# A volume per atom to order: picking from crystals of space group P6_3/mmc

To find which of 8 crystals of space group P6_3/mmc reaches a volume per atom of 14.3 Å³, to within 0.5 Å³, the candidates go through PBE+D3 calculations in SIESTA one at a time.

What is known in advance is the mean atomic mass of each candidate, given in the following table.

| candidate | mean atomic mass (u) |
|---|---|
| InCuO2 | 52.6 |
| SrAgAs | 90.1 |
| GaCuO2 | 41.3 |
| InSe | 96.9 |
| Li3Sb | 35.6 |
| AlCuO2 | 30.6 |
| AlInO3 | 38.0 |
| LuInO3 | 67.6 |

The search is guided by earlier results for crystals of space group P6_3/mmc, in which a higher mean atomic mass usually came with a larger volume per atom. For AlInO3, the first candidate, the result is 11.3 Å³. The result is too low. Aiming higher, we pick a candidate with a higher mean atomic mass, namely InCuO2 with 52.6 u, and obtain 14.2 Å³. That is close enough to the target to end the search, after two runs, with this crystal.